# A screen of crystals with the half-Heusler structure that contain tin for a chosen formation energy

We screened 8 crystals with the half-Heusler structure that contain tin for a formation energy of -0.784 eV/atom, within 0.030 eV/atom, by calculating one candidate at a time with RPA@r2SCAN in VASP. Prior to these calculations, the structures were relaxed with r2SCAN. Each candidate is listed below together with its known mean atomic mass.

```
candidate	mean atomic mass (u)
MgZnSn	69
ScAuSn	120
NiSnSb	100
MgCuSn	69
BaSrSn	115
TaIrSn	164
TiPtSn	121
NbRhSn	105
```

For crystals with the half-Heusler structure that contain tin, earlier results indicated that the formation energy was mostly lower when the mean atomic mass was higher. The choice of candidates followed this trend.

For NbRhSn, calculated first, the formation energy came out as -0.562 eV/atom. Since the value exceeded the target, the next candidate was chosen with a higher mean atomic mass. The calculation for TiPtSn (121 u) yielded -0.884 eV/atom. A straight line through the last two results placed the target at a mean atomic mass of about 116 u. Of the remaining candidates, BaSrSn came closest, with 115 u, and gave -0.676 eV/atom. Drawing a straight line through the last two results gave an estimated mean atomic mass of about 118 u. The closest remaining candidate was ScAuSn, with 120 u, which gave -0.789 eV/atom. This value fell within the tolerance, so the crystal was accepted and the search was concluded.